The aim is to identify, among 11 crystals that contain gallium, a crystal with a mean nearest-neighbour distance within 0.0300 Å of 2.5251 Å. The mean nearest-neighbour distance is obtained with PBE in Quantum ESPRESSO for a single candidate at a time.

The mean atomic mass is already known for each candidate and is listed below:

\begin{tabular}{lrr}
\hline
candidate & structure & mean atomic mass (u) \\
\hline
GaIn2Sb3 & Cmc2\_1 & 110.77 \\
Al2Ga2BiAs3 & Pm & 78.39 \\
YAl2Ga4SbN8 & I-4m2 & 40.97 \\
Mn2GaCoN & P4/mmm & 50.51 \\
ScGaN2 & C2/m & 35.67 \\
ScAlGaN3 & I4mm & 30.61 \\
AlGaIn2As2P2 & Pm & 67.27 \\
GaIn7Sb7As & R3m & 112.54 \\
Ga5As2P3 & I-4m2 & 59.14 \\
Ga5Sb2As3 & R3m & 81.69 \\
GaGeSbTe4 & I-4m2 & 110.64 \\
\hline
\end{tabular}

The choice follows a trend seen in earlier results for crystals that contain gallium, in which a higher mean atomic mass mostly goes with a larger mean nearest-neighbour distance.

ScGaN2 is calculated first and gives 2.1526 Å. The value lies below the target. The search therefore turns to AlGaIn2As2P2, whose mean atomic mass of 67.27 u is higher, and obtains 2.4648 Å. On a linear estimate from the two most recent results, the target corresponds to a mean atomic mass near 73.37 u. The closest remaining candidate is Al2Ga2BiAs3, at 78.39 u. Its result is 2.5223 Å. This value agrees with the target of 2.5251 Å within the tolerance, so this crystal is the one sought.